### Selecting from films that contain aluminium by band gap

We look for a crystal with a band gap of 1.0 eV within 0.1 eV among 11 films that contain aluminium. Each candidate gets its own PBEsol calculation in VASP. Earlier calculations give the mean nearest-neighbour distance of each candidate, as the following table lists.

```
candidate        crystal structure                    film  mean nearest-neighbour distance (Å)
YScAl2N4(11-20)               R-3m                   4.7 Å                                2.030
Al2O3(11-20)                   R3m                   6.0 Å                                1.781
AlInTe3(0001)                  R-3                   6.5 Å                                2.759
AlGaO3(001)                   C2/m                  16.7 Å                                1.796
AlAs(110)              zinc blende                  16.1 Å                                2.447
AlInAsP(11-20)                 R3m                   8.2 Å                                2.415
InAlN2(110)                  I-42d                  10.0 Å                                1.922
AlP(11-20)               NiAs type                  10.7 Å                                2.438
Sc2AlIn2N5(100)                  –  9 Å, Al at the surface                                2.021
GaAlSb2(010)                    Cm                  11.0 Å                                2.788
Li3AlGa2O6(010)               C2/m                   4.3 Å                                1.885
```

For films that contain aluminium, earlier results link a larger mean nearest-neighbour distance mostly to a smaller band gap. We pick candidates with this in mind.

We start with GaAlSb2(010), which gives 0.0 eV. The result falls short of the target. Next comes AlAs(110), whose mean nearest-neighbour distance is smaller at 2.447 Å, and it yields 0.9 eV. This meets the target 1.0 eV, so this crystal is the one we look for. The search ends after two runs.